Which biaxial strain in the (001) plane gives HfTi2CrN4 (Pmmm) the maximum atomic spin moment I want

At which biaxial strain in the (001) plane does the maximum atomic spin moment of HfTi2CrN4 (Pmmm) reach 1.97 μB, within 0.01 μB? I answered this with PBE calculations in FLEUR MaX-R8.1. The crystal structures were relaxed with PBEsol before these calculations. The only settings available for runs are -2, -1, 0, +1 and +2 %.

I began with +2 % and got 2.06 μB. Since the starting setting was already an extreme one and the result was too high, I could only move in one direction. The next run, with 0 %, gives 1.97 μB. The target of 1.97 μB is met within the tolerance, and the search stops.